Among 8 crystals of space group R3m that contain nitrogen, one with a volume per atom of 12.7 Å³ to within 0.2 Å³ was sought. Candidates were calculated one at a time with SevenNet-l3i5 in SevenNet. Each candidate's mean atomic mass, known before the search, is shown below.

| candidate | mean atomic mass (u) |
|---|---|
| TiMoCN | 42.46 |
| CdGeN2 | 53.26 |
| Ti2NbCr2N5 | 36.27 |
| HfTi4V2N7 | 40.71 |
| Ti3Nb2V2N7 | 37.81 |
| LiMoN2 | 32.73 |
| TiCrCN | 31.47 |
| GaBSbN | 54.08 |

In earlier results for crystals of space group R3m that contain nitrogen, a higher mean atomic mass usually came with a larger volume per atom. Candidates were selected with this in mind.

Calculation starts with Ti3Nb2V2N7, which gives 9.8 Å³. Below target. Next is CdGeN2, chosen for its higher mean atomic mass (53.26 u), with the result 14.0 Å³. The value lies above the target. The search therefore moves to TiMoCN, whose mean atomic mass of 42.46 u is lower, and obtains 10.2 Å³. No crystal meeting the criterion was found. Taken together, the computed results and the search rule place the required mean atomic mass between 42.46 u and 53.26 u, and none of the candidates not yet computed lies in this window. The nearest value obtained was 14.0 Å³, for CdGeN2.